### The minimum direct gap of Mg6ZnCdO8 (P2/m) as a function of biaxial strain in the (010) plane

At what biaxial strain in the (010) plane does the minimum direct gap of Mg6ZnCdO8 (P2/m) reach 4.947 eV within 0.010 eV? Runs with GLLB-SC in GPAW settle this. Structural relaxation preceded these calculations and used r2SCAN. Calculations are available only at 0, +0.5, +1 and +1.5 %, so the answer must be chosen from these settings.

The search begins at 0 % with a value of 5.057 eV.

The value from the first run, made at a limiting setting, exceeds the target. The search therefore continues on the only side left, where +1 % gives 4.947 eV.

This meets the target of 4.947 eV within the tolerance, and no further runs are needed.